Among 12 films that contain iodine, I wanted to find one with an electron affinity of 3.85 eV, allowing 0.10 eV. Rather than calculating all of them, I computed the electron affinity with HSE06@PBE in GPAW for one candidate after another. The atomic positions and cell shapes are those obtained by an earlier relaxation with PBEsol.

From earlier calculations, the band gap of each candidate is already known. I list these values in the following table.

```
candidate          crystal structure                     film  band gap (eV)
Zn2AsI(11-20)                   P3m1                    8.3 Å            2.4
Sn2IF3(110)                     Cmcm                    8.1 Å            3.5
Na3Li3I2Cl4(110)                P2/m                    3.5 Å            4.6
BaSrI2F2(010)                 P2_1/m                    6.8 Å            5.0
Na3Ag2I5(110)                      –  11 Å, Ag at the surface            2.8
PbI2(001)                     rutile                    9.5 Å            2.8
BiSI(010)                       Pnma                    4.2 Å            3.0
CsI(001)                   rock salt                   15.3 Å            4.9
Mg2AsI(11-20)                    R3m                    4.4 Å            2.6
AlGaAg2As2I2(100)                 C2                   12.3 Å            1.6
Zn2PI(11-20)                    P3m1                    4.0 Å            3.7
Cd2PI(11-20)                     R3m                    6.5 Å            2.4
```

Among films that contain iodine, a larger band gap has mostly gone together with a smaller electron affinity in earlier results, and I let this guide my choice. For Cd2PI(11-20), the first candidate, I obtain 3.52 eV. The result is below the target. Moving to a smaller band gap, I took AlGaAg2As2I2(100), at 1.6 eV, which gives 3.85 eV. I stop here, since this crystal meets the target of 3.85 eV.